One of 8 crystals that contain chlorine is to be found whose band gap is 5.221 eV, to within 0.200 eV. PBE calculations in FLEUR treat one candidate at a time. The crystal structures were relaxed beforehand with PBEsol.

Known beforehand is the mean atomic mass of every candidate:

| candidate | structure | mean atomic mass (u) |
|---|---|---|
| AgCl | rock salt | 71.7 |
| Rb4ClF3 | Pm-3m | 54.3 |
| Li2ICl | P4/mmm | 44.1 |
| CsCdCl3 | cubic perovskite | 70.3 |
| Cs2NaInCl6 | Fm-3m | 61.6 |
| Rb2TlSbCl6 | Fm-3m | 71.0 |
| KNa2Cl3 | Immm | 31.9 |
| K2Na3Cl5 | I4/mmm | 32.4 |

In earlier results for crystals that contain chlorine, mean atomic masses and band gaps mostly move in opposite directions. A higher mean atomic mass thus suggests a smaller band gap. For AgCl, the first candidate, the band gap is 0.904 eV. The result is below the target. A lower mean atomic mass is needed, so KNa2Cl3 (31.9 u) comes next and gives 5.049 eV. This matches the target of 5.221 eV, so this crystal is the one sought. The search ends after two runs.